I searched for the biaxial strain in the (10-10) plane that gave La2Se2S (P-6m2) a strain normal to the plane of 1.14 % within 0.30 %, calculating each setting with PET-MAD-S 1.6+D3(BJ) in UPET. Runs were possible at -2.4, -1.2, +1.2 and +2.4 % and at no other settings.

I started at +2.4 %, which gave -2.88 %. Since a crystal that is stretched in a plane usually gets thinner across it and the current value was too low, the next run went to +1.2 %. That run gave -1.48 %. A straight line through the last two runs reached the target at about -1.0 %. The nearest available setting was -1.2 %, which gave 1.34 %. The result was within the tolerance, which ended the search after three runs.